**Search among crystals of space group Imm2 for a target density of states near the Fermi level**

The density of states near the Fermi level of 10 crystals of space group Imm2 is calculated one candidate at a time, with PBE+D3 in CP2K, until one reaches 0.040 states/eV per atom within 0.009 states/eV per atom.

For each candidate, the mean nearest-neighbour distance from earlier calculations is:

| candidate | mean nearest-neighbour distance (Å) |
|---|---|
| GePb3C2 | 2.397 |
| Al2Ga3Sb3N2 | 2.179 |
| CaAl2In2 | 2.837 |
| In2B3As5 | 2.220 |
| In2B3P5 | 2.108 |
| Si2Ge3C | 2.224 |
| GeSn3C2 | 2.289 |
| SrAl2In2 | 2.889 |
| Si3GeC2 | 1.990 |
| Ga3As2N | 2.154 |

The choice is guided by earlier results for crystals of space group Imm2: a larger mean nearest-neighbour distance usually comes with a higher density of states near the Fermi level.

Si2Ge3C is calculated first and gives 0.070 states/eV per atom.

This is too high, so the next candidate has a smaller mean nearest-neighbour distance: In2B3P5, with 2.108 Å. It gives 0.024 states/eV per atom.

Drawing a straight line through the two most recent results points to a mean nearest-neighbour distance of roughly 2.148 Å. Among the candidates left, Ga3As2N lies closest, at 2.154 Å, and its calculation returned 0.035 states/eV per atom.

This meets the target within the tolerance, so the search ends here with this crystal.